We now use UPET 0.3.1 and PET-OMAD-S to find out at what share of Sb replaced by As the lattice parameter a of MgAgSb (half-Heusler) comes to 6.2726 Å, allowing a tolerance of 0.0100 Å. Only the following settings are available for the runs: 0, 25, 50, 75 and 100 %.

Starting at 100 %, we obtain 6.1986 Å. Our first run sat at one end of the range of settings, and the value it gave was too low. The only way forward is towards the other end, so we try 50 % next and obtain 6.3388 Å.

A straight line through the last two runs reaches the target at about 74 %. The nearest setting available is 75 %, which gives 6.2717 Å. That is close enough to the target of 6.2726 Å, and we can stop.